At which biaxial strain in the (001) plane does the maximum zone-centre phonon frequency without LO shift of GeO2 (rutile) come to 1032.8 cm⁻¹, within 4.0 cm⁻¹? This was determined from rigid-ion Morse calculations performed in LAMMPS. Runs are available at -3.6, -2.4, -1.2 and 0 % and at no other settings.

The first calculation, at 0 %, gave 974.6 cm⁻¹.

An extreme setting was used for the first run, and its value fell short of the target. The remaining candidates therefore all lay to one side of it. Moving to -2.4 % gave 1030.2 cm⁻¹.

The result is within the tolerance, and no further runs were needed. In total the search took two runs.